# Finding the thickness of a film with (100) faces that gives YMnSi (P4/nmm) the wanted work function

Using PBEsol in GPAW, I search for the thickness of a film with (100) faces at which the work function of YMnSi (P4/nmm) equals 3.475 eV, within 0.010 eV. I can only run the calculation at the following settings: 3.9, 5.8, 7.7 and 9.7 Å.

My first run is at 3.9 Å. The result is 3.315 eV. The first run sat at one end of the available settings and fell short. That leaves me settings on one side only. The next is 7.7 Å, and it gives 3.470 eV. This is within the tolerance, so the search ends here.